For GaP (R-3m) we seek the pressure that brings its density to 4.1 g/cm³, allowing a tolerance of 0.1 g/cm³. The calculations are run with r2SCAN+D3(BJ) in GPAW. We are restricted to the settings 0, 4, 8 and 12 GPa, since runs are possible at these and at no others.

The opening run is made at 12 GPa, and it returns 4.6 g/cm³. It is known that pressure raises the density. With the present result too high, that points us towards 4 GPa, and the calculation there gives 4.3 g/cm³. The straight line through the last pair of points crosses the target at about -1.3 GPa, so the next run is at 0 GPa, the nearest setting. It yields 4.1 g/cm³. We are within the tolerance, so the search is complete.